Using PBEsol in SIESTA 5.4.2, we look for the pressure that brings the band gap of Zr3HfO8 (C2/m) to 3.434 eV, with a tolerance of 0.007 eV. The available settings are limited to 0, 4, 8 and 16 GPa.

At 0 GPa, the first calculation yields 3.294 eV. The first run already used a setting at one end of the range, and its result came out too low. That leaves only the settings on one side, so the next run uses 4 GPa, which gives 3.332 eV. A linear estimate from the last two runs points to about 14.7 GPa. The nearest setting we can use is 16 GPa, and it gives 3.434 eV. The result falls within the tolerance, so the search is finished after three runs.